Problem: determine the pressure that gives MgZn4O5 (R3m) an effective hole mass of 0.629 mₑ ± 0.004 mₑ. Method: PBEsol, as run in VASP. Runs can be carried out at 0, 5, 10 and 20 GPa, and at no other setting.

The search starts at 0 GPa. The result there is 0.538 mₑ. Since the first run sat at the end of the available range and fell short of the target, the remaining candidates all lie on one side. 10 GPa is taken next and yields 0.587 mₑ. A linear estimate gives about 18.6 GPa. The next run uses the nearest available setting, 20 GPa, and yields 0.626 mₑ. Since this value is within the tolerance, no further run is needed. In total, the search took three runs.